Among 12 crystals that contain gallium, a crystal with an effective electron mass of 0.14 mₑ is sought, with a tolerance of 0.02 mₑ. Each candidate is calculated in turn, using GLLB-SC in GPAW 26.7.0. Before these calculations, all structures were relaxed with PBEsol.

The table below lists the band gap for each candidate. The values come from earlier calculations.

```
candidate,structure,band gap (eV)
Ga3AlAs4,P-43m,1.477
ScAlGa2O6,R3,6.889
Al2GaInSe6,Pm,1.971
Ga3InP4,P-43m,2.112
Ga2InP3,I-4m2,2.183
AlGaInB5N8,Pm,4.087
AlGaIn2O6,R3,4.292
GaAl3N4,I-42m,5.474
Ga3AlAs4,I-42m,1.532
Ga8SbAs6P,Pmm2,0.850
Sc2GaInSe6,R3,1.099
GaIn3P4,Amm2,1.367
```

Within crystals that contain gallium, earlier results show a trend. Those whose band gap is larger mostly have an effective electron mass that is larger. This trend guides which candidate is taken next. The first calculation is for Ga3AlAs4 (P-43m). It yields an effective electron mass of 0.07 mₑ. Being below the target, this calls for a candidate with a larger band gap. Ga2InP3, at 2.183 eV, gives 0.14 mₑ. With this result, the target of 0.14 mₑ is met within the tolerance. The crystal sought has thus been found.